Here's the question. We have 9 crystals that contain bismuth. Which one has a Fermi velocity of 8.2 ×10⁵ m/s, within 0.2 ×10⁵ m/s? We calculate the Fermi velocity with PBEsol in GPAW, one candidate at a time. Here's the mean atomic mass of each candidate. That part is known already.

| candidate | mean atomic mass (u) |
|---|---|
| Hg3Bi (Fm-3m) | 202.69 |
| BiO2 (fluorite) | 80.33 |
| LaBi (CsCl type) | 173.94 |
| LiPdRhBi (F-43m) | 106.31 |
| ZnInNiBi (P3m1) | 111.97 |
| HgSnBi2 (R3m) | 184.31 |
| CoCuAgBi (P3m1) | 109.83 |
| LaPbBi2 (P4/mmm) | 191.02 |
| BiSb (NiAs type) | 165.37 |

For crystals that contain bismuth, a higher mean atomic mass mostly goes with a higher Fermi velocity. That is what earlier results show. So it guides our choice.

1. For CoCuAgBi, the Fermi velocity is 2.5 ×10⁵ m/s. That's our starting point.
2. Too low. So next we want a higher mean atomic mass. That's Hg3Bi, at 202.69 u. It gives 8.2 ×10⁵ m/s.

That is within the tolerance of the target. So we have found it, after two runs.